Among 12 crystals of space group P4/mmm, which one reaches an effective electron mass of 0.31 mₑ within 0.02 mₑ? The effective electron mass is calculated for a single candidate at a time, using r2SCAN+rVV10 in VASP. For each candidate, the minimum direct gap is available from previous calculations and is listed below.

| candidate | minimum direct gap (eV) |
|---|---|
| SrZr2PbO6 | 3.59 |
| SrMgS2 | 2.25 |
| LaLuAl2O6 | 4.20 |
| NaLaSn2O6 | 3.13 |
| Ag2ClF | 2.67 |
| ScInN2 | 1.36 |
| SrMgO2 | 2.61 |
| LaScAl2O6 | 2.94 |
| Ca2SO | 2.72 |
| LaMgNO | 1.11 |
| NaScSn2O6 | 2.86 |
| Rb2CaH2Cl2 | 4.18 |

Among crystals of space group P4/mmm, a larger minimum direct gap has mostly gone together with a larger effective electron mass in earlier results. This helps us decide which candidate to try.

The first candidate is Rb2CaH2Cl2, and its effective electron mass comes out as 0.90 mₑ. Too high, so we move to a smaller minimum direct gap and try SrMgS2 (2.25 eV). Its result is 0.22 mₑ. From the last two results, a straight line reaches the target at a minimum direct gap of about 2.51 eV. We take SrMgO2 (2.61 eV), the nearest remaining candidate, and get 0.30 mₑ. This crystal meets the target of 0.31 mₑ within the tolerance, which ends the search after three runs.